Task: find which of 10 crystals that contain nickel had a longitudinal speed of sound of 5.54 km/s, within 0.08 km/s. The longitudinal speed of sound was calculated with PET-OMat-S in UPET, one candidate at a time.

Before the runs, the mean atomic mass of all candidates was available, as follows.

```
candidate             mean atomic mass (u)
FeCo2Ni (P4mm)                       58.10
Ti2Al2Ni2CuRu (P4mm)                 53.96
Ni3RhRu (Cm)                         76.01
Fe2NiPt (Pmm2)                       91.37
MnFeNi4Pt2 (Pmm2)                    91.96
AlNiCu (Imm2)                        49.74
NiCuPt (P3m1)                       105.77
In3NiAg (P3m1)                      102.20
Ni3Sn2BiSb (Cm)                     106.32
Ni5Pt3Si4 (P3m1)                     82.59
```

For crystals that contain nickel, earlier results showed mean atomic mass and longitudinal speed of sound moving in opposite directions: where the mean atomic mass was higher, the longitudinal speed of sound was mostly lower. The candidates were chosen accordingly.

A first calculation on Ti2Al2Ni2CuRu gave a longitudinal speed of sound of 5.98 km/s. To bring the value down toward the target, a higher mean atomic mass was tried: FeCo2Ni, at 58.10 u, which gave 5.58 km/s. That matched the target of 5.54 km/s within the tolerance, and the search among crystals stopped here.